We search for the strain along [0001] under uniaxial stress that brings the uniaxial stress of ZrTiGe2O6 (R3m) to -1.33 GPa, allowing 0.20 GPa, using PBEsol in GPAW 26.7.0. The available runs cover -2.4, -1.2, +1.2 and +2.4 % and no other settings.

The first run, at +2.4 %, gives 2.45 GPa. The value so far is too high. Since more stretching needs more tensile stress, the next run moves to -1.2 %. It gives -1.20 GPa. This is within the tolerance, so the search stops here.